The task is to find, among 12 crystals of space group P-3m1, a crystal with a minimum direct gap of 0.462 eV, within 0.070 eV. We calculate the minimum direct gap for one candidate after another, with LDA in FLEUR. The crystal structures were not relaxed with the same method. That step had already been done with PBE. Each candidate comes with a known mean atomic mass, listed here.

| candidate | mean atomic mass (u) |
|---|---|
| ScInN2 | 46.95 |
| AlGa2N3 | 34.74 |
| CdSnPb4Te6 | 152.13 |
| RbLiCu2Te2 | 79.12 |
| Ge2SnTe3 | 107.80 |
| YAl2N3 | 30.82 |
| KLiCu2Te2 | 71.39 |
| AlGaCu2Se4 | 67.46 |
| MgPb2Te2Se | 128.81 |
| AlIn2N3 | 49.77 |
| La2O3 | 65.16 |
| BaSr2Ti3O9 | 40.01 |

In earlier results for crystals of space group P-3m1, crystals whose mean atomic mass is higher mostly have a minimum direct gap that is smaller. This gives us a reasonable order in which to try the candidates.

We start the search with BaSr2Ti3O9 and obtain 1.941 eV. We are above the target, and a crystal with a higher mean atomic mass comes next: RbLiCu2Te2, at 79.12 u. Its result is 0.507 eV. That matches the target of 0.462 eV, so this is the crystal we wanted, and the search is complete after two runs.